Calculations with PET-MAD-S 1.6 in UPET 0.3.1 are made for one candidate at a time to find which of 11 crystals of space group P-3m1 that contain selenium has an elastic constant C13 of 13.30 GPa to within 1.00 GPa.

Starting point: formation energy per candidate, from earlier calculations.

| candidate | formation energy (eV/atom) |
|---|---|
| Sb3Se2S | 0.0618 |
| Cd6Te5Se | -0.4473 |
| Ge3SeS2 | -0.1554 |
| Ge3Se2S | -0.1456 |
| Sn3SeS2 | -0.4191 |
| Mg6Te5Se | -1.0586 |
| Sr3SeS2 | -2.4693 |
| P3Se2S | 0.4401 |
| Cd2PbSe2S | -0.6750 |
| Pb3SeS2 | -0.6974 |
| Ba2ZrHfSe6 | -1.8891 |

Among crystals of space group P-3m1 that contain selenium, a higher formation energy has mostly gone with a higher elastic constant C13 in earlier results, and the search uses this to choose the next candidate.

First candidate: Sn3SeS2. Calculated elastic constant C13: 41.67 GPa. Since the result is above target, Ba2ZrHfSe6 is chosen for its lower formation energy of -1.8891 eV/atom. It gives 12.95 GPa. This is the crystal that was looked for, and the search ends.